The search for a given elastic constant C11 among crystals with the rock-salt structure

The question considered here is which of 13 crystals with the rock-salt structure reaches an elastic constant C11 of 147 GPa to within 10 GPa. Calculations in GPAW with PBEsol address it, candidate by candidate.

For each candidate, the mean nearest-neighbour distance has been determined in previous calculations, as summarised in the table below.

| candidate | mean nearest-neighbour distance (Å) |
|---|---|
| BaO | 2.76 |
| PdSe | 2.60 |
| ScS | 2.57 |
| AgF | 2.44 |
| ZrAs | 2.70 |
| ZnO | 2.13 |
| SrO | 2.57 |
| LuBi | 3.07 |
| BeO | 1.82 |
| MgO | 2.11 |
| CaO | 2.39 |
| GeC | 2.17 |
| RbCl | 3.26 |

For crystals with the rock-salt structure, previous results suggest that the mean nearest-neighbour distance and the elastic constant C11 tend to move in opposite directions: those with a larger mean nearest-neighbour distance mostly have a lower elastic constant C11. This serves as a guide in the present search.

The calculation for GeC, taken first, gives 318 GPa. The result is above the target, which points to a crystal with a larger mean nearest-neighbour distance. For ZrAs, with a mean nearest-neighbour distance of 2.70 Å, the value obtained is 335 GPa. The result for ZrAs moved away from the target, contrary to the rule of thumb, which shows that the mean nearest-neighbour distance is not the only factor. To lower the result, a candidate with a larger mean nearest-neighbour distance is selected, namely LuBi (3.07 Å). It yields 152 GPa. The deviation from the target lies within the tolerance. This crystal is accordingly the one sought, found after three runs.